Which of 16 films with (11-20) faces that contain arsenic has a surface energy of 0.85 J/m², within 0.02 J/m²? I calculate the surface energy with PET-OMat-S+D3(BJ) in UPET 0.3.1, one candidate at a time.

The table gives the mean nearest-neighbour distance of each candidate, taken from earlier calculations.

<table>
<tr><th>candidate</th><th>crystal structure</th><th>film</th><th>mean nearest-neighbour distance (Å)</th></tr>
<tr><td>Al2AsP(11-20)</td><td>R3m</td><td>7.9 Å</td><td>2.361</td></tr>
<tr><td>Al2GaAsP2(11-20)</td><td>P3m1</td><td>7.8 Å</td><td>2.354</td></tr>
<tr><td>In2AsP(11-20)</td><td>R3m</td><td>6.4 Å</td><td>2.574</td></tr>
<tr><td>GaInAs2(11-20)</td><td>P3m1</td><td>8.3 Å</td><td>2.504</td></tr>
<tr><td>CaBe2As2(11-20)</td><td>P-3m1</td><td>7.7 Å</td><td>2.355</td></tr>
<tr><td>Al3SbAs2(11-20)</td><td>P3m1</td><td>6.2 Å</td><td>2.486</td></tr>
<tr><td>GaInSbAs(11-20)</td><td>R3m</td><td>6.5 Å</td><td>2.558</td></tr>
<tr><td>Al3In2AsP4(11-20)</td><td>R3m</td><td>4.0 Å</td><td>2.365</td></tr>
<tr><td>Ga4InSbAs4(11-20)</td><td>R3m</td><td>6.2 Å</td><td>2.502</td></tr>
<tr><td>Al2GaSbAs2(11-20)</td><td>P3m1</td><td>8.3 Å</td><td>2.486</td></tr>
<tr><td>Ga2BAs3(11-20)</td><td>P3m1</td><td>7.7 Å</td><td>2.248</td></tr>
<tr><td>AlAs(11-20)</td><td>wurtzite</td><td>10.0 Å</td><td>2.439</td></tr>
<tr><td>Ga2In3Sb2As3(11-20)</td><td>R3m</td><td>6.6 Å</td><td>2.598</td></tr>
<tr><td>In3As2P(11-20)</td><td>P3m1</td><td>8.6 Å</td><td>2.592</td></tr>
<tr><td>In4SbAs3(11-20)</td><td>P3m1</td><td>11.1 Å</td><td>2.668</td></tr>
<tr><td>GaInBiAs(11-20)</td><td>R3m</td><td>8.9 Å</td><td>2.585</td></tr>
</table>

For films with (11-20) faces that contain arsenic, earlier results link a larger mean nearest-neighbour distance to a lower value of surface energy in most cases. I pick candidates with this in mind.

The first candidate is AlAs(11-20), with a surface energy of 0.89 J/m².

The result is above the target. Next is Al3SbAs2(11-20), with a larger mean nearest-neighbour distance of 2.486 Å, which gives 0.85 J/m².

That matches the target of 0.85 J/m² within the tolerance, and I stop after two runs.